Looking through crystals that contain phosphorus for a given bulk modulus

Of 10 crystals that contain phosphorus, I want the one whose bulk modulus is 171 GPa, within 4 GPa. Calculations with PET-MAD-S 1.6+D3(BJ) in UPET 0.3.1 are done for one candidate at a time.

The formation energy of each candidate is known from earlier calculations and is listed below.

```
candidate,formation energy (eV/atom)
Al5AsP4 (R3m),-0.6886
GaIn3P4 (P-43m),-0.3821
Al2InP3 (I-4m2),-0.5827
In4SbAsP2 (P-4m2),-0.2941
In5As3P2 (R3m),-0.3598
In5As2P3 (R3m),-0.3582
TaNbP2 (P1),-1.1072
Al2Ga2InP5 (Cm),-0.5575
Ta3NbP4 (C2),-1.0818
Al2In2SbP3 (Amm2),-0.3770
```

Earlier results for crystals that contain phosphorus show that those with a higher formation energy mostly have a lower bulk modulus. This guides the choice of the next candidate.

The first candidate is Al2In2SbP3, and its bulk modulus comes out as 66 GPa. That is too low, so the next candidate should have a lower formation energy: Ta3NbP4, with -1.0818 eV/atom. It gives 174 GPa. So this is the crystal that fits the target of 171 GPa. The search ends after two runs.